The problem is to find which of 9 crystals of space group I-42d has a band gap of 1.7 eV, within 0.1 eV. The band gap is calculated with r2SCAN in GPAW 26.7.0, for one candidate at a time. The structures on which these results rest had been relaxed with PBE beforehand. For all candidates, the mean atomic mass is known in advance. The values are as follows.

| candidate | mean atomic mass (u) |
|---|---|
| MnCdTe2 | 106 |
| MgSiP2 | 29 |
| GaCuTe2 | 97 |
| LiPN2 | 16 |
| SiSe2 | 62 |
| InCuSe2 | 84 |
| InCuTe2 | 108 |
| AlCuTe2 | 86 |
| AlAgSe2 | 73 |

The choice is guided by a tendency seen in earlier results for crystals of space group I-42d: a higher mean atomic mass mostly goes with a smaller band gap. Starting with InCuTe2, we obtain 0.3 eV. This is too low, so a crystal with a lower mean atomic mass is taken next: AlAgSe2, with a mean atomic mass of 73 u. It gives 1.6 eV. This meets the requirement, and the search is complete after two runs.